Target mean nearest-neighbour distance for HfTiSi2 (Pmn2_1), varying the biaxial strain in the (001) plane

For HfTiSi2 (Pmn2_1), the biaxial strain in the (001) plane is varied until the mean nearest-neighbour distance is 2.531 Å within 0.002 Å. Each run is a PBE calculation in VASP. We can run at -2.25, -1.5, -0.75 and 0 %, nothing in between.

First run at 0 % gives 2.534 Å. Current result too high, and stretching a crystal usually moves its atoms apart, so the search moves to -0.75 %. Result: 2.525 Å. No available setting gives 2.531 Å within the tolerance. Between the neighbours -0.75 % and 0 % it would be reached at about -0.25 %, judging by a straight line through their results. Closest run: 0 %, 2.534 Å.